Here is how I looked for the strain along [001] under uniaxial stress that brings the band gap of ZrHfO4 (P-4m2) to 4.166 eV, within 0.007 eV. All runs used PBE in GPAW 26.7.0. For the setting itself, the options are limited to -1.5, -1, -0.5 and 0 %.

First I tried -1.5 % and got 4.117 eV.

After the first result came back too low at an end of the range, the search could only go one way. -1 % was next in line and returned 4.166 eV. Since that falls inside the tolerance, no further runs were needed. In total it took two runs.